This search goes through 10 crystals of 5 elements one at a time, calculating the formation energy with LDA in GPAW, until one reaches -3.124 eV/atom within 0.100 eV/atom. From earlier work, the volume per atom of each candidate is as follows.

| candidate | volume per atom (Å³) |
|---|---|
| HfSiGeSnO8 (P-1) | 10.210 |
| ZnHg3TeSe2S (Amm2) | 26.676 |
| SrLaTiAlO6 (F-43m) | 10.980 |
| LaTaSiGeO8 (I-4m2) | 12.014 |
| YTaSiGeO8 (I-4m2) | 11.187 |
| Li6Zn2Ir6GeSn (Fmm2) | 13.234 |
| AlGaIn2B2As6 (Cm) | 20.357 |
| Cs4GeSnPb2I12 (Pm) | 39.917 |
| Li6Zn2Pt6GeSn (Fmm2) | 13.894 |
| Bi4Sb4Te10SeS (P1) | 30.565 |

Previous results suggest that, for crystals of 5 elements, the formation energy is mostly higher where the volume per atom is larger. Candidates are picked with this in mind.

1. First up is SrLaTiAlO6, which gives -3.608 eV/atom.
2. Below target, hence a candidate with a larger volume per atom: Li6Zn2Pt6GeSn, with 13.894 Å³, giving -0.470 eV/atom.
3. The last two results, joined by a straight line, point to a volume per atom of about 11.429 Å³. Running YTaSiGeO8 (11.187 Å³), the nearest remaining, gives -3.009 eV/atom.

Search ended with nothing in range. To reach -3.124 eV/atom, the crystal would need a volume per atom somewhere between 10.980 Å³ and 11.187 Å³, judging by the results so far and the rule we have followed. No untried candidate falls there. Best result: -3.009 eV/atom, for YTaSiGeO8.